The search concerns 12 crystals of space group P-6m2. The aim is to find one with a density of states near the Fermi level of 1.1 states/eV per atom ± 0.1 states/eV per atom, calculating the candidates one at a time with PBEsol in GPAW. Prior to the calculations, each structure was relaxed using LDA.

The mean atomic mass of each candidate is already known and is listed below.

| candidate | mean atomic mass (u) |
|---|---|
| Al6NiCu | 36 |
| Hf2Nb3N5 | 71 |
| TaCu2BrN2 | 69 |
| Fe9Re | 69 |
| VCu2BrN2 | 48 |
| MnFe3 | 56 |
| GaInCo4 | 70 |
| Pd9Re | 114 |
| InTlCo4 | 92 |
| Ru9Re | 110 |
| Pt9Re | 194 |
| Ti2Nb3N5 | 44 |

The choice is guided by earlier results for crystals of space group P-6m2. In these, a higher mean atomic mass mostly accompanies a higher density of states near the Fermi level.

1. The first candidate is Al6NiCu. Its density of states near the Fermi level comes out as 0.5 states/eV per atom.
2. The value lies below the target. Next comes InTlCo4, which has a higher mean atomic mass, namely 92 u, and gives 1.8 states/eV per atom.
3. The last two results, taken on a straight line, point to a mean atomic mass near 62 u. The next candidate is therefore MnFe3, at 56 u, which gives 1.1 states/eV per atom.

This crystal fulfils the condition. The search ends after three runs.